This memo records a search for the biaxial strain in the (001) plane at which Be4I5Br3 (P1) reaches a density of 4.034 g/cm³, give or take 0.004 g/cm³. All runs use PET-MAD-S 1.6+D3(BJ) in UPET. My runs are limited to -1.5, -1, -0.5 and 0 %.

The first run, at 0 %, gives 3.979 g/cm³. The value so far is too low. Since stretching a crystal usually lowers its density, I moved to −1 %, which gave 4.034 g/cm³. This value is acceptable, and I stopped the search.